At which pressure does LaAgO2 (P6_3/mmc) attain a lattice parameter a of 3.60 Å, within a tolerance of 0.01 Å? Calculations with PBE in VASP 6.6.1 are used to answer this. Runs can be carried out at 0, 5, 10 and 20 GPa only.

An initial calculation at 0 GPa yields 3.84 Å. At this stage the result is too high. It is known that pressure usually shortens the lattice parameters. The search therefore moves to 5 GPa, where the calculated value is 3.76 Å. The direction of the last step was correct, though the target was not yet reached. A run at 20 GPa, further along, yields 3.60 Å. This value agrees with the target of 3.60 Å within the tolerance, so no further run is required.